The task is to find which of 9 crystals of space group R-3m that contain tellurium has a density of 5.352 g/cm³, to within 0.100 g/cm³. Calculations with vdW-DF-cx in SIESTA give the density of one candidate at a time. The table below lists the mean atomic mass of each candidate, which is already known.

| candidate | mean atomic mass (u) |
|---|---|
| AgBiTe2 | 143.0 |
| Pb5Te2S3 | 138.7 |
| Sc2Te2Se | 84.8 |
| Hg2TeS | 140.2 |
| Sn5Te2S3 | 94.5 |
| Sn2TeSe | 111.0 |
| Ga2TeS | 74.8 |
| GeBi2Te4 | 143.0 |
| Pb4Sb2Te2S5 | 114.4 |

For crystals of space group R-3m that contain tellurium, earlier results link a higher mean atomic mass to a higher density in most cases, and the search relies on this link.

For the first candidate, Pb4Sb2Te2S5, the calculation gives 6.820 g/cm³. That is too high, so the next candidate has a lower mean atomic mass: Sc2Te2Se, at 84.8 u. It gives 5.208 g/cm³. A straight line through the last two results puts the target at a mean atomic mass of about 87.4 u. Of the candidates left, Sn5Te2S3 comes nearest with 94.5 u, and it gives 5.713 g/cm³. After three runs, the search ends without a match. The results so far and the guiding rule place the wanted crystal at a mean atomic mass between 84.8 u and 94.5 u, yet none of the untried candidates falls in that range. The closest result belongs to Sc2Te2Se, at 5.208 g/cm³.